We seek the share of Si replaced by Zn for which the lattice parameter b of Zr2TiPtSi4 (Pm) equals 3.8119 Å within 0.0030 Å. The calculations are done with PBE using VASP. Runs were possible only at the settings 0, 6.25, 12.5 and 25 %.

At 0 %, the calculation yields 3.7559 Å. Since the first setting lies at one end of the range, a result that is too low leaves only one side open. The search moves to 12.5 %. This run gives 3.7917 Å. The last two runs suggest, on a straight line, a setting of about 19.6 %. The closest available choice is 25 %, which gives 3.8101 Å. This value meets the target of 3.8119 Å within the tolerance. The search is complete.